## A screen of crystals of four elements by formation energy

Which of 15 crystals of four elements had a formation energy of -0.708 eV/atom, within 0.100 eV/atom? The formation energy was calculated for one candidate at a time with PBE in GPAW. The mean nearest-neighbour distance of the candidates had been calculated before, and the values appear in the table below.

```
candidate           mean nearest-neighbour distance (Å)
MgZn2SeS2 (I-4m2)                                2.4095
Zn2SnAsP (P4mm)                                  2.5908
AlGaInSb3 (Imm2)                                 2.7249
BaCaTi2O6 (Pmm2)                                 2.0216
Sr2ScNbO6 (I4/m)                                 2.1329
LaYNb2O8 (I-4)                                   1.9635
Ga2In2As3P (P3m1)                                2.5222
Ti4ZnPbC2 (P-6m2)                                2.3395
CdHgSeS (P3m1)                                   2.6043
La2CoSnO6 (Fm-3m)                                2.1745
Zr2MnCoSe2 (R3m)                                 2.5116
Hf2FeCuO6 (R3)                                   2.0499
TiNbSiC (P4/mmm)                                 2.3661
Hg3Pb3Se4S2 (P4mm)                               2.8336
In4Sb2AsP (P3m1)                                 2.7059
```

Earlier results for crystals of four elements showed that those with a larger mean nearest-neighbour distance mostly had a higher formation energy, and this guided the choice.

The search began with TiNbSiC, which gave -0.170 eV/atom.

Too high, and the search moved to a smaller mean nearest-neighbour distance, choosing La2CoSnO6 (2.1745 Å), which gave -2.166 eV/atom.

A straight line through the last two results put the target at a mean nearest-neighbour distance of about 2.3145 Å. Of the remaining candidates, Ti4ZnPbC2 came nearest, with 2.3395 Å, and it gave -0.591 eV/atom.

That was where the search stopped. Both the earlier results and the guiding rule pointed to a mean nearest-neighbour distance between 2.1745 Å and 2.3395 Å, but none of the remaining candidates sat in that window. Ti4ZnPbC2 had come closest, at -0.591 eV/atom.